**Biaxial strain in the (110) plane and the density of TiPtGe (half-Heusler): locating a target value**

Find the biaxial strain in the (110) plane for which the density of TiPtGe (half-Heusler) equals 10.25 g/cm³, within 0.03 g/cm³. The calculations use TPSS and run in VASP. Calculations are available only at -3, -1.5, 0, +1.5 and +3 %.

At 0 %, the first calculation gives 9.89 g/cm³. We have a value that is too low. It is known that stretching a crystal usually lowers its density. This points to -3 % as the next setting. That run gives 10.24 g/cm³. This is within the tolerance, so the search ends.